### The minimum direct gap of Zn2NCl (P3m1) as a function of biaxial strain in the (0001) plane

To establish the biaxial strain in the (0001) plane that gives Zn2NCl (P3m1) a minimum direct gap of 1.677 eV, within 0.004 eV, a series of PBEsol0 calculations is run in PySCF. The underlying structures are those obtained from an earlier relaxation with PBE+D3(BJ). Calculations are available only at -1, 0, +1 and +2 %.

At 0 %, the starting point, the calculation gives 1.622 eV.

The value lies below the target, but with only one point the direction in which to proceed is undetermined. A run at +1 % gives 1.675 eV. With this result inside the tolerance, the search is complete after two runs.